To find which of 10 crystals that contain strontium reaches a Debye temperature of 696.7 K within 10.0 K, calculations with LDA in SIESTA are made candidate by candidate.

Already known for each candidate is the mean atomic mass, given in the following table.

| candidate | mean atomic mass (u) |
|---|---|
| SrGeO3 (cubic perovskite) | 41.6 |
| SrMg2Bi2 (P-3m1) | 110.8 |
| SrHfCu10 (P6/mmm) | 75.1 |
| BaSr3F8 (Pm-3m) | 46.0 |
| BaSrScTaO6 (F-43m) | 54.7 |
| SrZrO3 (cubic perovskite) | 45.4 |
| Sr2ZrSnO6 (C2/m) | 48.1 |
| BaSrNb2O6 (P4/mmm) | 50.7 |
| SrCaTi2O6 (Fm-3m) | 31.9 |
| BaSrTi2O6 (Fm-3m) | 41.7 |

Since earlier results for crystals that contain strontium show a higher mean atomic mass mostly going with a lower Debye temperature, the candidates are chosen accordingly. To begin with, BaSrNb2O6 is calculated and yields 565.8 K. Since the result is too low, the next candidate has a lower mean atomic mass. This is SrCaTi2O6, at 31.9 u, and it gives 764.5 K. Taking a straight line through the last two results, a mean atomic mass of about 38.3 u should meet the target. This makes SrGeO3, at 41.6 u, the next choice, and it gives 697.5 K. Since this is within the tolerance of the target value, this crystal is the one that was looked for, found after three runs.